Which of 9 crystals of space group Pm has a density of states near the Fermi level of 1.10 states/eV per atom, within 0.03 states/eV per atom? We calculated the density of states near the Fermi level with AM05 in SIESTA, one candidate at a time. Before these calculations, the structures were relaxed with PBEsol. Below, the candidates are listed with their known mean atomic mass.

| candidate | mean atomic mass (u) |
|---|---|
| TaWMo6 | 118 |
| Ni5Pd3 | 77 |
| NiPdPt2Si2Ge2 | 95 |
| VPdPt2Si2Ge2 | 94 |
| CoPdPt2Si2Ge2 | 95 |
| PdPt2RuSi2Ge2 | 100 |
| ZrTiNi2 | 64 |
| ZrNbNi2 | 75 |
| Fe2Ni3Pd3 | 76 |

Earlier results for crystals of space group Pm show that those with a higher mean atomic mass mostly have a lower density of states near the Fermi level. We used this to guide the choice.

The first candidate is CoPdPt2Si2Ge2. Its density of states near the Fermi level is 0.30 states/eV per atom. The result falls short of the target. ZrNbNi2, with its lower mean atomic mass of 75 u, gives 1.09 states/eV per atom. The result lies within the tolerance. This crystal is the one sought for a target of 1.10 states/eV per atom, found after two runs.